### Searching among crystals of three elements for a target minimum direct gap

The task is to find which of 10 crystals of three elements has a minimum direct gap of 4.58 eV, within 0.20 eV. The minimum direct gap is calculated one candidate at a time with HSEsol+SOC in the unnamed code. For the crystal structures, a relaxation with another method, r2SCAN, was done first.

The table below gives the mean atomic mass of each candidate, which was known in advance.

| candidate | mean atomic mass (u) |
|---|---|
| Cd5Te2Se3 (R3m) | 105.4 |
| Zn5Te2Se3 (R3m) | 81.9 |
| BaZrO3 (cubic perovskite) | 55.3 |
| Ca4TeSe3 (Pm-3m) | 65.6 |
| Si5SnN8 (Pm) | 26.5 |
| Mg4TeSe3 (Pm-3m) | 57.7 |
| BaZrSe3 (cubic perovskite) | 93.1 |
| Al5Sb4As (R3m) | 69.7 |
| AlBN2 (R3m) | 16.5 |
| ScBN2 (R3m) | 20.9 |

Among crystals of three elements, a higher mean atomic mass has mostly gone with a smaller minimum direct gap in earlier results. I used that to guide the choice.

Starting with Zn5Te2Se3, the calculated minimum direct gap is 1.11 eV.

Since the value falls short, the next candidate is Si5SnN8, whose mean atomic mass of 26.5 u is lower. The result is 4.63 eV.

This is close enough to the target of 4.58 eV, so the search ends here, after two runs.